Sought: the pressure at which the lattice parameter a of ZrSiO4 (P2/c) reaches 5.290 Å, within 0.001 Å. This is answered by calculations with PBE in the unnamed plane-wave code. Runs can be performed at the following settings only: 0, 1.5, 3 and 6 GPa.

The first run is made at 1.5 GPa. Result: 5.311 Å. So far the result is too high. It is known that pressure usually shortens the lattice parameters. The next setting was therefore 3 GPa, which gave 5.304 Å.

The last two runs, joined by a straight line, point to about 6.0 GPa. At 6 GPa, the nearest available, 5.289 Å is obtained. The target of 5.290 Å is met within the tolerance. The search is complete after three runs.